Target: a band gap of 1.802 eV ± 0.060 eV for Zn2CdO3 (R3). Parameter varied: share of Zn replaced by Mg. Method: HSE06@PBE, GPAW. Geometries were taken from a prior relaxation with r2SCAN. No setting other than 0, 25, 50, 75 and 100 % can be used in the runs.

Starting at 75 %, the calculation yields 2.819 eV. The value exceeds the target, and one run does not show which way to go, so 100 % is tried next. It gives 3.050 eV. The step went the wrong way, so the next run is at 25 %, on the other side. It gives 2.086 eV. Estimate (straight line through the last two runs): about 3 %. Next run at 0 %, nearest available. Result: 1.785 eV. The result agrees with the target of 1.802 eV to within the tolerance, so the search is complete after four runs.

The following table lists the runs in full, in the order in which they were done.

```
share replaced (%)	band gap (eV)
75	2.819
100	3.050
25	2.086
0	1.785
```